Selection of a crystal of prescribed elastic constant C11 from crystals that contain yttrium

We search 12 crystals that contain yttrium for one with an elastic constant C11 of 352.57 GPa within 10.00 GPa, calculating elastic constant C11 with PBE in the unnamed code for one candidate at a time. The volume per atom of the candidates, known from previous calculations, is listed below.

| candidate | structure | volume per atom (Å³) |
|---|---|---|
| YPtSb | half-Heusler | 24.2 |
| YAlP2 | P3m1 | 25.9 |
| Y2ScGaN4 | I4/mmm | 13.1 |
| KYHf2O6 | Fm-3m | 14.0 |
| Y2GaN3 | P3m1 | 16.2 |
| YMg | CsCl type | 27.5 |
| YAl3 | Cu3Au type | 19.4 |
| YScSi | I4/mmm | 22.9 |
| LaY | P3m1 | 34.7 |
| YSc2InN4 | R3m | 12.7 |
| Y2ScAlN4 | I4/mmm | 12.7 |
| CaLiY6 | P-6m2 | 32.3 |

The selection is guided by earlier results for crystals that contain yttrium: in these, the elastic constant C11 mostly falls as the volume per atom rises.

1. The first candidate, Y2GaN3, gives an elastic constant C11 of 163.81 GPa.
2. The value falls short of the target. YSc2InN4, whose volume per atom is smaller at 12.7 Å³, is calculated next. It gives 346.24 GPa.

This crystal meets the criterion. The search ends after two runs.